Band gap screening of crystals that contain gallium against a target value

This section searches 17 crystals that contain gallium for one with a band gap of 2.470 eV within 0.100 eV. Each candidate's band gap is calculated in turn with rSCAN, using VASP. Structural relaxation was carried out separately, with PBE, before the present calculations were run. Each candidate's mean atomic mass is known beforehand and is given in the table below.

| candidate | structure | mean atomic mass (u) |
|---|---|---|
| ZnGaTlO4 | R3m | 57.64 |
| Ga2In3As2P3 | Cm | 72.67 |
| Ga3InSb4 | Pmm2 | 101.38 |
| Ga2In3SbAsP3 | Pm | 77.35 |
| AlGaPN | Pmm2 | 35.42 |
| YScAl2Ga4N8 | I-4m2 | 36.17 |
| GaAl3N4 | P3m1 | 25.84 |
| GaInSb2 | R3m | 107.02 |
| Al3GaB2As6 | Cm | 51.82 |
| Ga4InAs4P | Cm | 72.44 |
| GaInSbAs | Pmm2 | 95.31 |
| Ga2In3Sb2P3 | Cm | 82.03 |
| ScAl2GaB2N6 | Cm | 22.86 |
| LaYGa2O6 | P4/mmm | 46.33 |
| Sc2AlGaO6 | Cm | 28.26 |
| GaBi3O6 | R3 | 79.27 |
| GaIn3Ag3Au | Amm2 | 116.85 |

The choice is guided by earlier results for crystals that contain gallium, in which a higher mean atomic mass usually accompanies a smaller band gap.

The first candidate is ZnGaTlO4, whose band gap comes out at 0.691 eV. The result lies below the target. The next choice, ScAl2GaB2N6, has a lower mean atomic mass of 22.86 u and gives 2.511 eV. This meets the target of 2.470 eV to within tolerance, and the search among the crystals ends.